**Finding the biaxial strain in the (001) plane at which GeSn (Pmna) reaches a wanted density**

I want the biaxial strain in the (001) plane at which GeSn (Pmna) has a density of 5.48 g/cm³, to within 0.01 g/cm³. To find it, I run r2SCAN calculations in VASP. The settings available to me are -0.5, 0, +0.5 and +1 %, and nothing in between.

A first run at 0 % yields 5.54 g/cm³. With the value too high, I use the fact that stretching a crystal usually lowers its density and pick +0.5 % next. This gives 5.51 g/cm³. The straight line through the last two runs crosses the target at about +1.00 %. I therefore calculate at +1 %, the nearest setting, which yields 5.48 g/cm³. The result lies within the tolerance, and I end the search.